Using PET-OMat-S in UPET, we calculate the volume per atom of one candidate at a time, looking among 11 crystals with the rock-salt structure for one that gives 10.879 Å³ within 0.700 Å³. The table below gives the mean atomic mass of each candidate, which we know beforehand.

| candidate | mean atomic mass (u) |
|---|---|
| InSb | 118.29 |
| HoP | 97.95 |
| SnP | 74.84 |
| InP | 72.90 |
| SiSn | 73.40 |
| ZrS | 61.64 |
| CsF | 75.95 |
| HfC | 95.25 |
| ErP | 99.12 |
| BaS | 84.70 |
| NbN | 53.46 |

Among crystals with the rock-salt structure, earlier results show that the volume per atom is mostly larger when the mean atomic mass is higher. This guides our choice of candidate.

Starting with ErP, we get a volume per atom of 22.110 Å³. The result is above the target. Following the rule of thumb, we move to a lower mean atomic mass and choose InP (72.90 u), which gives 21.221 Å³. Too high. The next candidate should have a lower mean atomic mass, so we take NbN, at 53.46 u, and get 11.053 Å³. This crystal matches the target closely enough, and the search is complete.